**Finding the share of S replaced by Se that gives GaAg2BS4 (I-4) a target formation energy**

The goal is the share of S replaced by Se that brings the formation energy of GaAg2BS4 (I-4) to -0.24 eV/atom, within 0.01 eV/atom. We calculate with PBEsol in the unnamed plane-wave code. For this question, the data set offers runs at 0, 25, 50, 75 and 100 % and nowhere else.

A first run at 75 % returns -0.28 eV/atom.

That is too low, and one run does not show which way to go, so a second run follows at 100 %. It gives -0.24 eV/atom. With this result inside the tolerance, the search is complete.